**Search for the biaxial strain in the (0001) plane that gives In5Sb2As2P (R3m) the wanted mean nearest-neighbour distance**

For In5Sb2As2P (R3m), the biaxial strain in the (0001) plane was sought at which the calculated mean nearest-neighbour distance equals 2.6670 Å within 0.0020 Å. All runs used PET-OMat-S in UPET. Runs are restricted to -3, -1.5, 0, +1.5 and +3 %.

The first run, at 0 %, gives 2.6895 Å.
The value obtained so far is too high. Since stretching a crystal usually moves its atoms apart, the next run uses -1.5 %, which gives 2.6782 Å.
From a straight line through the two most recent results, the target should be met at roughly -3.0 %. At -3 %, the nearest available setting, the result is 2.6666 Å.
Since this is within the tolerance, no further runs are needed, and the search is complete after three runs.

For reference, the runs discussed above are summarized below in chronological order.

```
strain (%)	mean nearest-neighbour distance (Å)
0	2.6895
-1.5	2.6782
-3	2.6666
```